At which biaxial strain in the (010) plane does the density of Ga5As2P3 (C2) reach 4.769 g/cm³, within 0.008 g/cm³? Calculations with PBEsol in VASP 6.6.1 answer this. Runs are possible only at -3, -2, -1 and 0 %.

The search starts at −1 % with a result of 4.716 g/cm³. With the value too low, the search moves toward −2 % because stretching a crystal usually lowers its density. That run gives 4.771 g/cm³. This meets the target 4.769 g/cm³ within the tolerance. The search ends here, after two runs.